Which strain along [111] under uniaxial stress gives Li2InPd (F-43m) the wanted uniaxial stress

To find the strain along [111] under uniaxial stress at which the uniaxial stress of Li2InPd (F-43m) is 1.7 GPa, within 0.2 GPa, I ran a series of calculations with PBE in VASP. I should add that I can only run the calculations at -2, -1, +1 and +2 % and at nothing in between.

I started at -1 % and got -0.9 GPa.

The value so far was too low, and since more stretching needs more tensile stress, the next setting had to lie on the side that corrects this. I chose +1 %, which gave 0.9 GPa.

A linear estimate from the last two runs gives roughly +1.9 %, and since +2 % is the nearest available setting, I ran that and obtained 1.8 GPa.

Since this lies within the tolerance, the search was complete after three runs.